Runs with BEEF-vdW in VASP 6.6.1 determine at which share of Ge replaced by Zn the net spin moment per atom of Ni3Ge (Cu3Au type) comes to 0.187 μB, within 0.009 μB. All structures had been relaxed with PBEsol before these calculations. Calculations are available only at 25, 50, 75 and 100 %.

At 25 %, the first run yields 0.118 μB.

With the value of the first run too low at the extreme setting, the search can proceed in one direction only. It continues with 50 %, giving 0.185 μB. The result is within tolerance, which ends the search after two runs.